The question is at which pressure the minimum direct gap of Li4AgBr5 (I4/mmm) comes to 3.551 eV, within 0.008 eV. It was answered by calculations with optB88-vdW using SIESTA 5.4.2. The structures used had been relaxed beforehand with PBE. Runs are restricted to the settings 0, 0.5, 1 and 2 GPa.

The calculation at 0 GPa, the first of the series, gave 3.462 eV. With the first run placed at the end of the range and its value found to be too low, the settings on one side were excluded. The calculation at 1 GPa followed and gave 3.553 eV. This result is within the tolerance, so the search was concluded. Interpolation between the runs places exactly 3.551 eV at about 0.978 GPa.